# Search for a target longitudinal speed of sound among crystals of space group P4/mmm

The longitudinal speed of sound of 12 crystals of space group P4/mmm is calculated one candidate at a time, with PET-OMat-S in UPET, until one comes within 0.10 km/s of 6.86 km/s. For each candidate, the mean atomic mass is known in advance. The values are:

| candidate | mean atomic mass (u) |
|---|---|
| Ba2TaSbO6 | 67 |
| CsYZr2O6 | 50 |
| MnCuTe2 | 93 |
| Mg2CoAg | 54 |
| NiPt2Re | 159 |
| SrCaS2 | 48 |
| Mn2NiPd | 69 |
| La2AlCoO6 | 46 |
| TaVCo2 | 87 |
| Sr3HfMn2O9 | 46 |
| Fe5Ni4Pt | 71 |
| CrCuTe2 | 93 |

Earlier results for crystals of space group P4/mmm show that a higher mean atomic mass mostly goes with a lower longitudinal speed of sound. This tendency guided the choice of candidates.

1. The search begins with SrCaS2, which gives 5.60 km/s.
2. To raise the result, a candidate with a lower mean atomic mass is selected: La2AlCoO6 (46 u), giving 6.90 km/s.

Its value lies within the tolerance, and it is thus the crystal sought.